## Crystals of space group P-6m2: picking a crystal by its volume per atom

Among 8 crystals of space group P-6m2, you look for a volume per atom of 19.5 Å³, with a tolerance of 1.0 Å³. The calculations run one by one in VASP with PBE.

The mean atomic mass is known for all candidates and appears in the following table.

| candidate | mean atomic mass (u) |
|---|---|
| Sr4TmSi | 91.25 |
| Si2P | 29.05 |
| DyBe2F2 | 43.70 |
| Sc3AlP | 38.56 |
| HfWSi3 | 89.32 |
| Ti2B3 | 25.63 |
| Cd3I2 | 118.21 |
| GaBiTe2Se | 122.57 |

Among crystals of space group P-6m2, those with a higher mean atomic mass mostly have a larger volume per atom in earlier results, and this guides our choice.

1. The search begins with DyBe2F2. The calculation yields a volume per atom of 23.3 Å³.
2. The value is too high. Next is Si2P, whose mean atomic mass of 29.05 u is lower, and the result is 14.5 Å³.
3. The last two points suggest, on a straight line, a mean atomic mass of roughly 37.37 u. Among the remaining crystals Sc3AlP is closest, at 38.56 u. Its result is 21.9 Å³.

After three runs, the search stops. The results and the search rule put the mean atomic mass of the wanted crystal between 29.05 u and 38.56 u. No untried candidate falls in this window, so the search returns no crystal. Of all results, Sc3AlP comes closest, with 21.9 Å³.